Using PBEsol in VASP 6.6.1, I looked for the biaxial strain in the (001) plane that brings the density of ZrHf2SiO8 (I-4m2) to 7.059 g/cm³, to within 0.010 g/cm³. I should say that runs are possible at -1.5, -0.75, 0, +0.75 and +1.5 % and at nothing in between.

At -0.75 %, the first calculation gave 7.086 g/cm³.

Up to now the value is too high. It is known that stretching a crystal usually lowers its density. Following that, the search moves on to +0.75 %, where the result is 6.945 g/cm³.

The target lies between the results at -0.75 % and +0.75 %, so the next run was at 0 %, in between. It gave 7.016 g/cm³.

Neither -0.75 % nor 0 % gives a result within the tolerance, although they are neighbouring settings and 7.059 g/cm³ lies between their results. Of the two, -0.75 % comes closest, at 7.086 g/cm³. Drawing a straight line between the two results puts the target at about -0.46 %.

The table below lists every run from the steps above, in the order they were done.

```
strain (%),density (g/cm³)
-0.75,7.086
0.75,6.945
0,7.016
```